**Matching a target shear modulus among crystals that contain gallium**

The aim is to find, among 13 crystals that contain gallium, a crystal with a shear modulus of 22.03 GPa within 3.00 GPa. Candidates are calculated one after another with PET-OMAD-S in UPET 0.3.1.

The formation energy of each candidate is known from earlier calculations and is listed below.

```
candidate           formation energy (eV/atom)
AlGa4P5 (I-4)                            −0.43
GaAlN2 (P-4m2)                           −1.04
Sc2AlGa3 (R-3m)                          −0.55
YGa2N3 (Immm)                            −0.66
V3Ga3N8 (P-6)                            −0.59
Al2Ga6Sb2AsP5 (Pm)                       −0.31
GaInP2 (P-4m2)                           −0.28
Ga2InSb2As (I-4m2)                       −0.13
AlGa4N5 (R3m)                            −0.78
Sc2Al3Ga2N7 (Cm)                         −1.17
GaInN2 (P3m1)                            −0.24
Al2Ga4SbAs5 (Cm)                         −0.30
AgGaS2 (I-42d)                           −0.52
```

The choice here is guided by earlier results for crystals that contain gallium: a higher formation energy mostly comes with a lower shear modulus.

The search begins with AlGa4N5. Its shear modulus is 102.15 GPa. This is too high, so a crystal with a higher formation energy is tried next: Ga2InSb2As, whose formation energy is −0.13 eV/atom. It gives 22.68 GPa. The result is close enough to 22.03 GPa, so this crystal is the one the search was looking for.